**Screening crystals of the Cu3Au type for a target Young's modulus**

One at a time, candidates from 8 crystals of the Cu3Au type are calculated with revPBE in SIESTA, until one shows a Young's modulus of 135.85 GPa within 9.00 GPa.

Earlier calculations give the mean nearest-neighbour distance of each candidate, as listed below.

\begin{tabular}{lr}
\hline
candidate & mean nearest-neighbour distance (Å) \\
\hline
FePd3 & 2.7664 \\
InPt3 & 2.8837 \\
NbIr3 & 2.7811 \\
CuPt3 & 2.7689 \\
Li3Au & 2.8286 \\
MnPt3 & 2.7933 \\
NbRh3 & 2.7653 \\
Pd3Pt & 2.7995 \\
\hline
\end{tabular}

In earlier results for crystals of the Cu3Au type, mean nearest-neighbour distance and Young's modulus have mostly moved in opposite directions, a larger mean nearest-neighbour distance going with a lower Young's modulus. This helps decide which candidate to try. First, NbRh3 is calculated. Its Young's modulus is 358.97 GPa. To bring the value down, a crystal with a larger mean nearest-neighbour distance is chosen: Li3Au, at 2.8286 Å. It gives 43.05 GPa. On a straight line through the two latest results, the target corresponds to a mean nearest-neighbour distance near 2.8100 Å. Next is Pd3Pt, the closest of those left at 2.7995 Å. It gives 137.98 GPa. This is the crystal the search was looking for, found after three runs.